Among 11 crystals that contain caesium, we looked for one with a minimum direct gap of 4.770 eV, allowing 0.100 eV, and evaluated the candidates one by one with PBE in FLEUR.

For each candidate the mean atomic mass was known beforehand, as the table shows.

<table>
<tr><th>candidate</th><th>structure</th><th>mean atomic mass (u)</th></tr>
<tr><td>CsMgCl3</td><td>P6_3/mmc</td><td>52.7</td></tr>
<tr><td>CsBr</td><td>CsCl type</td><td>106.4</td></tr>
<tr><td>CsLaHf2O6</td><td>P4/mmm</td><td>72.5</td></tr>
<tr><td>CsInTeSe</td><td>Fmmm</td><td>113.6</td></tr>
<tr><td>CsBa2AsBr2</td><td>P-6m2</td><td>107.0</td></tr>
<tr><td>CsAlTeSe</td><td>Fmmm</td><td>91.6</td></tr>
<tr><td>CsCdBr3</td><td>P6_3/mmc</td><td>97.0</td></tr>
<tr><td>CsNaTe</td><td>P4/nmm</td><td>94.5</td></tr>
<tr><td>CsRbAu2</td><td>P4/mmm</td><td>153.1</td></tr>
<tr><td>Cs5ICl4</td><td>P4/mmm</td><td>93.3</td></tr>
<tr><td>CsLaNF</td><td>R3m</td><td>76.2</td></tr>
</table>

For crystals that contain caesium, earlier results show a smaller minimum direct gap mostly where the mean atomic mass is higher, so this trend guides the search. For CsInTeSe, the first candidate, the minimum direct gap is 1.531 eV. As this falls short of the target, we moved to CsLaHf2O6, a crystal with a lower mean atomic mass (72.5 u), which gives 3.435 eV. The result is under the target, so the next choice was CsMgCl3, with its lower mean atomic mass of 52.7 u. It gives 5.121 eV. Taken together, the results so far and the rule guiding the search place the wanted crystal at a mean atomic mass between 52.7 u and 72.5 u, but none of the remaining untried candidates falls in that range. The closest result was that of CsMgCl3, at 5.121 eV, so the search ends here after three runs without a match.